At which biaxial strain in the (001) plane does Al2Ga3InN6 (Cm) attain a minimum direct gap of 1.72 eV, within 0.01 eV? optB88-vdW calculations in CP2K address this. The structures used here come from relaxations with PBE. Within this study, simulations are restricted to -2, -1, 0, +1 and +2 %.

At +1 %, the initial calculation yields 1.64 eV. The value falls short of the target. Since a single run gives no direction, we try +2 % next, obtaining 1.59 eV. Following a straight line through the latest pair of runs points to roughly -0.6 %. The calculation at -1 % returns 1.72 eV. The result agrees with the target of 1.72 eV within the tolerance, and the search is complete.